Here we search for one setting. What share of Sb replaced by Bi brings the mean nearest-neighbour distance of Li3Sb (Fm-3m) to 2.936 Å? We accept any result within 0.004 Å. The runs use CP2K 2026.2 with PBE. The answer must come from the settings we can actually run. Those are 0, 33.3, 66.7 and 100 %, and only those.

The first run is at 0 %. It gives 2.853 Å. We started at the extreme setting. The value was too low. So we can only move in one direction, and 33.3 % comes next. It gives 2.862 Å. That step helped, but not enough. We take the next one in the same direction, to 100 %. It returns 2.937 Å. That meets the tolerance. No further runs are needed. For the exact target of 2.936 Å, interpolation between the runs gives about 99.1 %.